Here the question is which of 11 calcium vacancies reaches a defect formation energy of 4.42 eV, within 0.20 eV. The candidates are calculated with r2SCAN in the unnamed plane-wave code, one at a time. Earlier calculations already give the outward shift of the neighbours of each candidate, as listed in the table below.

```
candidate    crystal structure                                                 defect  mean outward shift of neighbours (Å)
Ca3As2P                  P-62m             Ca vacancy (site 2 of 2), cell of 35 atoms                                 0.071
CaFeSeO                   Pnma                           Ca vacancy, cell of 31 atoms                                 0.343
CaHfNi2C2                P-4m2                           Ca vacancy, cell of 23 atoms                                 0.005
Ca3Ag3SbAs2              P-62m                           Ca vacancy, cell of 26 atoms                                −0.049
CaLa2S4                  I-42d                           Ca vacancy, cell of 27 atoms                                 0.202
CaC2                    I4/mmm                           Ca vacancy, cell of 47 atoms                                 0.053
CaAl2Ni3                P6/mmm                           Ca vacancy, cell of 35 atoms                                 0.041
Ca2CuBr2O2                   –                    Ca vacancy, sheet, cell of 27 atoms                                 0.180
CaLaSn                P6_3/mmc                           Ca vacancy, cell of 35 atoms                                −0.191
Ca2Al7Cu                  P4mm  Ca vacancy (next to 12 Al and 4 Cu), cell of 39 atoms                                −0.023
SrCaCu2P2                P-3m1                           Ca vacancy, cell of 23 atoms                                −0.027
```

Since earlier results for calcium vacancies show that a larger outward shift of the neighbours mostly goes with a higher defect formation energy, we can use the outward shift of the neighbours to guide the choice.

We begin with the Ca vacancy in Ca2CuBr2O2. Its defect formation energy comes out as 6.64 eV. This is too high, so a crystal with a smaller outward shift of the neighbours comes next: the Ca vacancy in CaAl2Ni3, with 0.041 Å. It gives 2.37 eV. A straight line through the last two results puts the target at an outward shift of the neighbours of about 0.108 Å. Of the remaining candidates, the Ca vacancy in Ca3As2P comes nearest, with 0.071 Å, and gives 4.34 eV. Since the result lies within the tolerance of the target, this is the crystal we were searching for.